Which of 8 crystals that contain antimony has a minimum direct gap of 1.7 eV, within 0.1 eV? I calculate the minimum direct gap with PBE+D3(BJ) in Quantum ESPRESSO 7.5, one candidate at a time.

The following table lists the formation energy for every candidate, as known from earlier calculations.

| candidate | formation energy (eV/atom) |
|---|---|
| BiSbS3 (C2/m) | −0.390 |
| Sb2SeSI2 (Pmc2_1) | −0.506 |
| TlSbO2 (P4mm) | −1.013 |
| SbBr3 (C2/m) | −0.839 |
| BiSbS3 (P2_1/m) | −0.417 |
| AlGaSbAs (P3m1) | −0.201 |
| Na3Sb (Fm-3m) | −0.453 |
| Sb2S2IBr (Pmn2_1) | −0.584 |

Earlier results for crystals that contain antimony show that those with a higher formation energy mostly have a smaller minimum direct gap. I use this to guide my choice.

I start with BiSbS3 (C2/m), whose minimum direct gap comes out as 0.6 eV. Since the value is too low, I choose a crystal with a lower formation energy, namely SbBr3 at −0.839 eV/atom. Its result is 2.2 eV. To bring the value down, I go to a crystal with a higher formation energy: Sb2S2IBr (−0.584 eV/atom). It gives 1.7 eV. This candidate is the one I wanted, found after three runs.